We look for a crystal with a shear modulus of 88 GPa within 3 GPa among 9 crystals that contain potassium. Each candidate gets its own PBE calculation in the unnamed code. We start from the formation energy of the candidates, which earlier calculations provide and the following table shows.

```
candidate     structure  formation energy (eV/atom)
KHf2BiO6           C2/m                     −2.5177
CsKBa4As2Br4       Imm2                     −1.6419
KLaHf2O6         P4/mmm                     −3.2219
KLaZrSnO6        I4/mmm                     −2.6460
K2TaVO6          P4/mmm                     −2.3455
CsKPdBr4           Pmmm                     −1.2866
KBa4P3O          I4/mcm                     −1.3143
CsRb3K2Br6         Cmmm                     −1.7768
KBiTe2             R-3m                     −0.6256
```

To choose candidates, we use a trend from earlier results: among crystals that contain potassium, a higher formation energy mostly comes with a lower shear modulus. The first candidate is CsRb3K2Br6, and its shear modulus comes out as 6 GPa. Too low, so we turn to a lower formation energy and pick KLaHf2O6 (−3.2219 eV/atom). The result is 90 GPa. With this the target 88 GPa is reached, and this crystal is our answer. The search uses two runs.